Calculations at the revTPSS level in VASP were used to locate the share of In replaced by Al at which In2CdO4 (spinel) attains a band gap of 1.077 eV, to within 0.070 eV. Structural relaxation preceded these calculations and was done with PBE. Runs can be carried out only at 0, 25, 50, 75 and 100 %, with no intermediate settings.

We began at 75 %, which yields 1.764 eV. The result lies above the target. Because the direction of change is not yet known, a second run at 25 % was performed, which gives 1.067 eV. The value is within the tolerance, which ends the search. An exact value of 1.077 eV would correspond, by interpolation, to about 25.7 %.